Selection of a crystal by density from crystals of two elements

The target was a density of 9.19 g/cm³, within 0.40 g/cm³, among 11 crystals of two elements. Calculations used SevenNet-l3i5 in SevenNet 0.13.0, one candidate at a time.

Known values of the mean atomic mass for the candidates were as follows.

```
candidate,structure,mean atomic mass (u)
NiSi,C2/c,43.39
TiAl,P4/mmm,37.42
Ni3Sb,P6_3/mmc,74.46
V2N,I4_1/amd,38.63
MgO,wurtzite,20.15
VPd3,I4/mmm,92.55
CoNi,WC type,58.81
Hf2Ga,I4/mcm,142.23
Hf2Ag,I4/mmm,154.95
NiSi,C2,43.39
Si9Ge,I-4m2,32.54
```

Earlier data on crystals of two elements linked a higher mean atomic mass with a higher density in most cases. This relation, limited to crystals of two elements, directed the search. For VPd3, the first candidate, the result was 10.37 g/cm³. Above target, so the search moved to a lower mean atomic mass: CoNi (58.81 u) gave 9.08 g/cm³. It matched 9.19 g/cm³ within the tolerance, which identified it as the crystal looked for. The search took two runs.